Calculations with HSE06+D3, performed in VASP, were used to establish at which pressure the lattice parameter c of H2C9S2N2Cl2 (P-1) came to 10.180 Å within a tolerance of 0.009 Å. The calculations were restricted to 0, 0.5, 1, 1.5 and 2 GPa, and no other settings were available.

The initial setting was 0 GPa, for which 10.332 Å was obtained. The current value was too high, and because pressure usually shortens the lattice parameters, the search turned to the side this implied. At 1 GPa the result was 10.231 Å. The last two results, joined by a straight line, pointed to roughly 1.50 GPa. Since 1.5 GPa was the nearest available setting, the run was made there, giving 10.179 Å. With 10.179 Å at 1.5 GPa, the target of 10.180 Å was met. In total, three runs were made.

All runs from the preceding account are collected in the table below, in chronological order.

| pressure (GPa) | c (Å) |
|---|---|
| 0 | 10.332 |
| 1 | 10.231 |
| 1.5 | 10.179 |